Calculations with HSE06@PBE in GPAW 26.7.0 determine the biaxial strain in the (010) plane at which the minimum direct gap of PdSe2O5 (C2/c) comes to 2.36 eV, within 0.01 eV. All calculations use structures relaxed earlier with rev-vdW-DF2. Settings other than -3, -2, -1 and 0 % are not available.

The search begins at 0 %, giving 2.55 eV. The first run used an extreme setting and gave a value that is too high, which leaves settings on one side only. The next is −1 %, giving 2.49 eV. A straight line through the last two runs reaches the target at about −3.2 %. The nearest available setting, −3 %, gives 2.36 eV. The result is within the tolerance, so the search stops here, after three runs.